The aim is to identify, among 10 crystals that contain oxygen, a crystal whose mean nearest-neighbour distance is 1.923 Å within 0.020 Å. Calculations with r2SCAN+rVV10 in the unnamed plane-wave code are performed on one candidate at a time.

For all candidates, the mean atomic mass is available beforehand and appears in the table that follows.

```
candidate          mean atomic mass (u)
Ge2Sb2O5 (P-3m1)                   52.1
PbO2 (rutile)                      79.7
Ge4TeSeSO (Pm)                     68.1
Ba2ZrPbO6 (Fm-3m)                  66.9
Y2ZnNiO6 (R-3)                     39.8
SrO (P4/nmm)                       51.8
HfSi2GeO8 (Pmm2)                   36.3
ZnSnO2 (P2_1/m)                    54.0
SiO2 (rutile)                      20.0
CaHfAl2O6 (R32)                    36.9
```

In crystals that contain oxygen, a higher mean atomic mass has usually been associated with a larger mean nearest-neighbour distance. This observation, limited to crystals that contain oxygen, guides the order in which candidates are examined.

1. The initial candidate, SiO2, gives a value of 1.759 Å.
2. Since the value falls short of the target, the search turns to a crystal with a higher mean atomic mass, namely HfSi2GeO8 (36.3 u). The result is 1.794 Å.
3. As the result is too low, SrO is chosen next, its mean atomic mass of 51.8 u being higher. It produces 2.444 Å.
4. The last two results, taken along a straight line, suggest a mean atomic mass near 39.4 u. Among those not yet calculated, Y2ZnNiO6 comes closest at 39.8 u. Its result is 1.950 Å.
5. A straight line through the last two results places the target at a mean atomic mass of about 39.1 u. Among the remaining candidates, CaHfAl2O6 comes nearest, with 36.9 u, and gives 1.926 Å.

Accordingly, this is the crystal sought, and no further candidates need to be examined.